We are looking for a maximum gap near the Fermi level of 3.5 eV, within 0.1 eV, among 9 point defects in crystals that contain silicon. The maximum gap near the Fermi level is calculated for one crystal at a time, with GFN1-xTB in tblite. We start from the distance to the site's neighbours of the candidates, which earlier calculations provide:

| candidate | crystal structure | defect | mean distance to neighbours (Å) |
|---|---|---|---|
| Si5Ge2 | Imma | 12.5% C | 2.14 |
| Si3GeC4 | P-43m | Sb-doped, cell of 32 atoms | 2.12 |
| Si4GeC5 | I-4m2 | Sb-doped, cell of 50 atoms | 2.11 |
| Si5GeN8 | R-3m | Sn-doped, cell of 28 atoms | 2.10 |
| Si5Ge6Sn | C2 | Ga-doped, cell of 48 atoms | 2.55 |
| SiC7 | P-42m | H-doped, +0.8% biaxial strain in the (001) plane, cell of 32 atoms | 1.71 |
| Si3Ge2 | R-3m | Sb-doped, cell of 30 atoms | 2.67 |
| SiGe | P-6m2 | In-doped, cell of 36 atoms | 2.70 |
| Si5SnC6 | P31m | N-doped, cell of 36 atoms | 1.94 |

For point defects in crystals that contain silicon, earlier results show the distance to the site's neighbours and the maximum gap near the Fermi level mostly moving in opposite directions, so a larger distance to the site's neighbours suggests a smaller maximum gap near the Fermi level. That guides our choice.

1. First up is In-doped SiGe, with a result of 0.3 eV.
2. This is too low, so a crystal with a smaller distance to the site's neighbours is chosen next: H-doped SiC7, with a distance to the site's neighbours of 1.71 Å. It gives 3.5 eV.

That matches the target of 3.5 eV, so the search ends with this crystal.